The question is at which biaxial strain in the (001) plane the minimum direct gap of ZrHfO4 (Pc) reaches 4.574 eV, within 0.008 eV. I approached it with r2SCAN calculations in VASP. It should be said that the calculations are restricted to -1.6, -0.8, 0, +0.8 and +1.6 %.

At 0 %, the calculation gives 4.690 eV. Because the result is too high and the trend is not yet known, I ran a second calculation at +0.8 %. The result was 4.638 eV. Linearly, the target would be reached at about +1.78 %. The nearest setting available is +1.6 %, and it yields 4.574 eV. This meets the target within the tolerance. The search is complete after three runs.